Progress report: searching crystals of the CsCl type for a chosen density

Which of the 9 crystals of the CsCl type reaches a density of 4.5 g/cm³, within 0.2 g/cm³? We answer this by calculating candidates one at a time with PBE0 in the unnamed code.

The candidates and their known mean atomic mass are listed in the table.

| candidate | mean atomic mass (u) |
|---|---|
| GaF | 44 |
| SnO | 67 |
| ZnCu | 64 |
| CaSe | 60 |
| AlRu | 64 |
| KCl | 37 |
| InPd | 111 |
| AlRh | 65 |
| TiAl | 37 |

Within crystals of the CsCl type, earlier results link a higher mean atomic mass to a higher density in most cases. This relation shapes the choice of candidates.

A first run for AlRu yields 8.0 g/cm³. The target lies lower, so we went to a crystal with a lower mean atomic mass: KCl, at 37 u, which gives 2.2 g/cm³. The last two results define a straight line that reaches the target at a mean atomic mass of about 48 u. Among those left, GaF is closest (44 u), and its result is 4.6 g/cm³. This is within the tolerance, so this crystal is the one sought.